For TaNbP2 (Imm2), the biaxial strain in the (001) plane is sought at which the density comes to 8.65 g/cm³ (within 0.02 g/cm³). Calculations with rev-vdW-DF2 in CP2K were used for this. The available settings are limited to 0, +1, +2 and +3 %.

At +2 %, a value of 8.55 g/cm³ is obtained. The value so far is too low. Since stretching a crystal usually lowers its density, the next run uses +1 %, which gives 8.65 g/cm³. That lies within the tolerance, and no further runs were needed.